The task is set for ScAl2GaN4 (Pm). At which biaxial strain in the (010) plane does its minimum direct gap come to 3.15 eV, within 0.05 eV? Calculations with revPBE in GPAW are used to answer this. For the structures, an earlier relaxation with PBEsol was used. Runs are possible only at 0, +1.5, +3 and +4.5 %.

First, 0 % is tried. It gives 3.45 eV. Too high a value was returned by the first run. That run had been made at an extreme setting. For this reason the remaining candidates all lie on one side, and +3 % is taken next. The result is 3.05 eV.

The results at 0 % and +3 % lie on either side of the target. A run at +1.5 %, between the two, gives 3.32 eV. The target of 3.15 eV is bracketed by +1.5 % and +3 %. These settings are neighbours, so nothing lies between them. Neither result is within the tolerance. +3 % gives the closest value, 3.05 eV. The estimate from a straight line between the two is about +2.4 %.

The following table shows all runs described so far. Earlier runs are placed first.

\begin{tabular}{lr}
\hline
strain (\%) & minimum direct gap (eV) \\
\hline
0 & 3.45 \\
3 & 3.05 \\
1.5 & 3.32 \\
\hline
\end{tabular}